**A crystal with the target Grüneisen parameter among crystals of space group Pm-3m that contain sulfur**

Which of these 8 crystals of space group Pm-3m that contain sulfur has a Grüneisen parameter of 1.7, within 0.1? I answered this with PBEsol calculations in VASP 6.6.1, one candidate after another. Earlier calculations give the following bulk modulus for the candidates:

```
candidate  bulk modulus (GPa)
Li8Se3S                    37
Ba4TeS3                    41
Na8Se3S                    27
Ca3PbS4                    61
SrPb3S4                    59
K8Se3S                     18
La4Se3S                    81
CaPb3S4                    61
```

Among crystals of space group Pm-3m that contain sulfur, a higher bulk modulus has mostly gone with a larger Grüneisen parameter in earlier results, so I let that guide which candidate to try. Starting with Li8Se3S, I obtain a Grüneisen parameter of 1.2. To bring the value up I go to a higher bulk modulus: CaPb3S4 at 61 GPa gives 1.9. Going by a straight line through the last two results, the target lies near a bulk modulus of 54 GPa. The closest remaining candidate is SrPb3S4, at 59 GPa, which gives 2.3. The result for SrPb3S4 moved away from the target, against the rule of thumb, so the bulk modulus is not all that counts. I continue the search. To bring the value down I go to a lower bulk modulus: Ba4TeS3 at 41 GPa gives 1.7. I stopped here, since this crystal fits the target of 1.7.